At which biaxial strain in the (001) plane does the density of MnRh (CsCl type) reach 9.39 g/cm³, to within 0.01 g/cm³? Calculations with MACE-MPA-0 in MACE can answer that. The search is confined to -2, -1, 0, +1 and +2 %, as these are the only settings at which runs can be made.

The search opens at 0 %, with a result of 9.26 g/cm³.
The result so far is too low, and physics points the way: stretching a crystal usually lowers its density. Moving accordingly to −1 % gives 9.33 g/cm³.
The last two points, joined by a straight line, suggest about −1.9 %. Taking the nearest setting, −2 %, the result is 9.39 g/cm³.
That is within the tolerance, so the search ends after three runs.